Target: a density of 5.7 g/cm³, within 0.2 g/cm³. Candidates: 12 crystals of space group R-3m. Method: r2SCAN in VASP 6.6.1, one candidate per run.

Below, each candidate appears with its known mean atomic mass.

| candidate | mean atomic mass (u) |
|---|---|
| YCo3 | 66 |
| WMo3 | 118 |
| Zn2Al3InO8 | 32 |
| SrZrN2 | 52 |
| HgPb2B2O6 | 67 |
| Ta2Nb3C5 | 70 |
| Al4NiRu | 45 |
| MgBeSe2 | 48 |
| Nb3Ru2N5 | 55 |
| CdPb3Te2S2 | 132 |
| Si5GeN8 | 23 |
| SrGaCu2 | 71 |

This trend holds for crystals of space group R-3m in earlier results: a higher mean atomic mass mostly means a higher density. It guides the next choice.

First, YCo3: the density is 7.5 g/cm³.

This is too high, so a crystal with a lower mean atomic mass is next: Al4NiRu, with 45 u. It gives 4.7 g/cm³.

A straight line through the last two results puts the target at a mean atomic mass of about 52 u. Of the remaining candidates, SrZrN2 comes nearest, at 52 u. It gives 5.9 g/cm³.

This is the crystal sought. In total, three runs were made.